The question here is which of 11 films with (11-20) faces that contain phosphorus has an ionisation energy of 5.62 eV, to within 0.05 eV. We calculate the ionisation energy for one candidate at a time with r2SCAN in the unnamed plane-wave code.

Earlier calculations provide the band gap for every candidate, shown here.

| candidate | crystal structure | film | band gap (eV) |
|---|---|---|---|
| In5AsP4(11-20) | R3m | 8.5 Å | 1.518 |
| MgZn2P2(11-20) | P-3m1 | 7.8 Å | 1.391 |
| Al2GaP3(11-20) | P3m1 | 3.9 Å | 2.506 |
| AlGaSbP(11-20) | R3m | 4.2 Å | 1.995 |
| Ga4SbAsP2(11-20) | R3m | 4.1 Å | 1.911 |
| BaAgP(11-20) | P6_3/mmc | 8.9 Å | 0.846 |
| Ga2In3As3P2(11-20) | R3m | 4.1 Å | 1.969 |
| Ga2PN(11-20) | P3m1 | 3.5 Å | 2.629 |
| Ga2AsP(11-20) | R3m | 7.8 Å | 1.402 |
| ZnAlPS(11-20) | R3m | 13.4 Å | 2.175 |
| Al3As2P(11-20) | P3m1 | 6.0 Å | 0.645 |

Among films with (11-20) faces that contain phosphorus, a larger band gap has mostly gone with a higher ionisation energy in earlier results. We use this to choose the next candidate.

We start with MgZn2P2(11-20), which gives 4.82 eV. The value falls short of the target, which points to a larger band gap. The next candidate is AlGaSbP(11-20), with 1.995 eV, giving 5.65 eV. This crystal is the one sought, which ends the search after two runs.